This section searches 14 crystals that contain boron for a density of 0.8 g/cm³, with a tolerance of 0.2 g/cm³. We compute the density of one candidate after another with PBE in VASP 6.6.1.

Each candidate comes with a known mean atomic mass, listed here.

| candidate | structure | mean atomic mass (u) |
|---|---|---|
| ScB2Sb3 | Cmmm | 71.98 |
| GaBAs2 | P-4m2 | 57.59 |
| Zr2B3 | P-6m2 | 42.98 |
| LiBH3 | Pm | 4.15 |
| MgB | P2_13 | 17.56 |
| Sc2BF2 | P1 | 27.74 |
| InB | R-3m | 62.81 |
| HfSi2B4 | Pmmm | 39.70 |
| BP | zinc blende | 20.89 |
| B6Br | Pm-3m | 20.68 |
| PdRu2B4 | P4/mmm | 50.26 |
| TlB2 | I4/mmm | 75.33 |
| Ca4B3 | P4mm | 27.53 |
| LiAl5B | P4/mmm | 21.81 |

For crystals that contain boron, previous results indicate that mean atomic mass and density mostly rise together, so that a higher mean atomic mass points to a higher density. This serves as a guide in the search.

We begin with Zr2B3, which gives 5.4 g/cm³.

This result is too high, so we turn to a crystal with a lower mean atomic mass: LiBH3, whose mean atomic mass is 4.15 u. It gives 0.9 g/cm³.

Here the result agrees with the target of 0.8 g/cm³, which identifies this crystal as the one sought.